**Choosing the biaxial strain in the (001) plane that gives YSc6InN8 (Pmm2) its target volume per atom**

Which biaxial strain in the (001) plane gives YSc6InN8 (Pmm2) a volume per atom of 12.27 Å³, within 0.02 Å³? Runs with PBE in VASP settle this. The available settings are -0.75, 0, +0.75 and +1.5 %. Runs cannot be performed anywhere else.

A first calculation at 0 % yields 12.14 Å³. The current result is too low. Given that stretching a crystal usually gives it more volume, +0.75 % is the sensible next choice, and it yields 12.28 Å³. This is within the tolerance of the target, so the search ends here.